Screening crystals of three elements for a target band gap

The target is a band gap of 2.535 eV, within 0.200 eV, among 12 crystals of three elements. The band gap is obtained for one candidate at a time from G0W0@PBE calculations in ABINIT. Prior to these calculations, all structures were relaxed with PBEsol.

The table below lists the candidates together with their mean atomic masses, which are already known.

\begin{tabular}{lrr}
\hline
candidate & structure & mean atomic mass (u) \\
\hline
AlIn2As3 & P3m1 & 80.23 \\
Li3ClO & Pm-3m & 14.45 \\
LiAlF4 & P-43m & 18.32 \\
AlBN2 & P-4m2 & 16.45 \\
TaAgO3 & cubic perovskite & 67.36 \\
YAlN2 & P-4m2 & 35.98 \\
CsICl2 & R-3m & 82.68 \\
KAu3Se2 & P-3m1 & 131.32 \\
MgZn2O3 & P-3m1 & 33.84 \\
ZrHfS4 & Cmmm & 66.33 \\
KPbBr3 & cubic perovskite & 97.20 \\
CsCdF3 & cubic perovskite & 60.46 \\
\hline
\end{tabular}

Within crystals of three elements, earlier results show a smaller band gap mostly accompanying a higher mean atomic mass, which guides the selection.

A first calculation for CsCdF3 yields 6.184 eV. Since the value is too high, a candidate with a higher mean atomic mass follows, namely KPbBr3 with 97.20 u. The calculation gives 2.471 eV. This identifies the crystal sought, after two runs.